For CS2 (Pbcn), the goal is a band gap of 3.225 eV within 0.030 eV, and the pressure that gives it is sought through EV93 calculations in VASP. The crystal structures had been relaxed with HSE06+D3 before these calculations. Only the settings 0, 0.5, 1, 1.5 and 2 GPa were available for the runs.

With the setting at 1 GPa, the first result is 2.857 eV.

Since the value is below the target and a single run gives no direction, a second run follows at 0 GPa, giving 3.225 eV. This is within the tolerance, and the search ends after two runs.